Among 11 films that contain gallium, one is sought whose electron affinity lies within 0.050 eV of 4.121 eV. Candidates are calculated one after the other, using optB88-vdW in SIESTA. Before these calculations, each structure had been relaxed with PBEsol. The table lists the band gap of each candidate, taken from earlier calculations.

```
candidate,crystal structure,film,band gap (eV)
GaIn3N4(010),Cm,5.2 Å,0.48
GaInSbP(11-20),R3m,8.4 Å,0.90
GaP(11-20),wurtzite,11.5 Å,1.49
Al3GaO6(0001),–,"9 Å, Ga at the surface",4.06
AlGa2In2P5(010),Imm2,6.0 Å,0.28
Ga2InP3(010),Imm2,17.7 Å,0.88
GaInSbAs(11-20),P3m1,4.3 Å,1.53
GaBP2(11-20),P3m1,3.5 Å,1.26
LiGaO2(11-20),R-3m,8.7 Å,2.61
AlGaO3(10-11),R-3,4.0 Å,2.64
GaIn4P5(100),Imm2,6.1 Å,0.60
```

Within films that contain gallium, the electron affinity is mostly smaller where the band gap is larger. Earlier results show this trend. It guides which candidate comes next. Starting with GaIn4P5(100) gives 4.656 eV. Above the target. The search turns to GaInSbAs(11-20), whose band gap is 1.53 eV, a larger value. Its result is 3.693 eV. Linear estimate from the last two results: band gap of about 1.12 eV. Nearest remaining candidate: GaBP2(11-20), at 1.26 eV. Result: 4.282 eV. The last two points, joined by a straight line, reach the target near a band gap of 1.33 eV. GaP(11-20) is the nearest candidate left (1.49 eV). It gives 3.971 eV. Search closed without a match after four runs. The results so far and the search rule put the wanted band gap between 1.26 eV and 1.49 eV. No untried candidate has a band gap in that interval. The closest result was that of GaP(11-20), at 3.971 eV.